I looked for the share of As replaced by Sb at which Al4As3P (P-43m) has a volume per atom of 24.047 Å³, within 0.200 Å³. The runs used WC in SIESTA. The calculations can only be done at 0, 33.3, 66.7 and 100 %, so those are the values to pick from.

First I tried 0 %. The result was 22.619 Å³. Since the first setting sits at the edge of the range and fell short, only one direction is open. I ran 33.3 % next. The result is 24.104 Å³. This lies within the tolerance of the target. The search took two runs. Interpolating between runs, exactly 24.047 Å³ would be reached at about 32.0 %.